Using VASP with PBE, we calculate the volume per atom of 11 crystals of two elements, one at a time, until one reaches 27.6 Å³ within 0.6 Å³. We list the known mean atomic mass for each candidate here.

\begin{tabular}{lr}
\hline
candidate & mean atomic mass (u) \\
\hline
Al6W (Cmcm) & 49 \\
BiTe4 (P6/mmm) & 144 \\
ZrB2 (I4/mcm) & 38 \\
Ge3P4 (P4/mmm) & 49 \\
ScS (P2\_1/m) & 39 \\
HfC (I-4m2) & 95 \\
Li2O (I4/mmm) & 10 \\
Cd2Au (rutile) & 141 \\
ScS (zinc blende) & 39 \\
CaHf (P4/mmm) & 109 \\
Sb5O (F-43m) & 104 \\
\hline
\end{tabular}

Since earlier results for crystals of two elements mostly pair a higher mean atomic mass with a larger volume per atom, we choose candidates accordingly.

Starting with Li2O, we obtain a volume per atom of 8.2 Å³. The value is too low, and Sb5O, having a higher mean atomic mass of 104 u, is therefore examined. It gives 26.6 Å³. Drawing a straight line through the latest two results gives a mean atomic mass of about 109 u. We calculate CaHf (109 u) and obtain 27.6 Å³. This crystal is the one we were looking for, and the search ends here after three runs.